# Search for a given mean nearest-neighbour distance among crystals of four elements

Calculations with PBEsol in the unnamed code, done one candidate at a time, are used to find which of 9 crystals of four elements has a mean nearest-neighbour distance of 2.423 Å within 0.030 Å. Below, the candidates appear with their mean atomic mass, which is known in advance.

```json
[
  {"candidate": "Sc2AlInO6", "structure": "P-6m2", "mean atomic mass (u)": 32.77},
  {"candidate": "NaMg2AlTe4", "structure": "I-42m", "mean atomic mass (u)": 76.12},
  {"candidate": "ZrCo6Si3Ge3", "structure": "P-6m2", "mean atomic mass (u)": 57.46},
  {"candidate": "CrFeCoGe", "structure": "F-43m", "mean atomic mass (u)": 59.85},
  {"candidate": "MnCoRhGe", "structure": "F-43m", "mean atomic mass (u)": 72.35},
  {"candidate": "AlGaPN", "structure": "Pm", "mean atomic mass (u)": 35.42},
  {"candidate": "ZnCdCu2O4", "structure": "P4/mmm", "mean atomic mass (u)": 46.11},
  {"candidate": "SrCaRu2O6", "structure": "I-42m", "mean atomic mass (u)": 42.58},
  {"candidate": "Sr6GeSnO2", "structure": "P4/mmm", "mean atomic mass (u)": 74.91}
]
```

The choice is guided by earlier results for crystals of four elements: those with a higher mean atomic mass mostly have a larger mean nearest-neighbour distance. Starting with SrCaRu2O6 gives 2.065 Å. With the result too low, CrFeCoGe is chosen for its higher mean atomic mass of 59.85 u. It returns 2.441 Å. This crystal matches the target of 2.423 Å and is the one that was looked for. The search ends after two runs.